This search examines 14 point defects in crystals that contain nitrogen for a substitution energy of 7.845 eV, with a tolerance of 0.300 eV. Each candidate is calculated individually with r2SCAN, using VASP. The change in volume per atom of each candidate is known from earlier calculations and is listed below.

| candidate | crystal structure | defect | change in volume (%) |
|---|---|---|---|
| BN | zinc blende | C-doped, cell of 54 atoms | 0.59 |
| ScN | P6_3/mmc | Sb-doped, cell of 32 atoms | 7.00 |
| Hf2NbCN2 | P3m1 | Zr-doped, cell of 24 atoms | 0.36 |
| WN | WC type | C-doped, cell of 36 atoms | 0.08 |
| B2PN | R3m | Si-doped, cell of 28 atoms | 0.04 |
| SiGe2Sn3N8 | Imm2 | Al-doped, cell of 28 atoms | -0.37 |
| Ta5NbN6 | Pmm2 | C-doped, cell of 24 atoms | 0.49 |
| ZrTi2CN2 | I4mm | B-doped, cell of 30 atoms | 1.36 |
| HfTi3N2 | Amm2 | O-doped, cell of 24 atoms | -0.06 |
| SiGeSnN4 | Imma | Al-doped, cell of 28 atoms | -0.29 |
| ZrHfTiN3 | P3m1 | Nb-doped, cell of 24 atoms | 0.80 |
| Ga3AlN4 | P-43m | B-doped, cell of 32 atoms | -3.12 |
| YSc2N3 | I4/mmm | O-doped, cell of 30 atoms | -0.39 |
| ZrHf3Nb4N8 | P-6m2 | O-doped, cell of 32 atoms | 0.19 |

In earlier results for point defects in crystals that contain nitrogen, the crystals with a larger change in volume per atom mostly also have a higher substitution energy. The search makes use of this.

Starting with Al-doped SiGeSnN4, one obtains a substitution energy of -1.395 eV. Since the result is too low, the search moves to a larger change in volume per atom. The candidate Sb-doped ScN, whose change in volume per atom is 7.00 %, gives 7.845 eV. Accordingly, this is the crystal sought, and the search is concluded.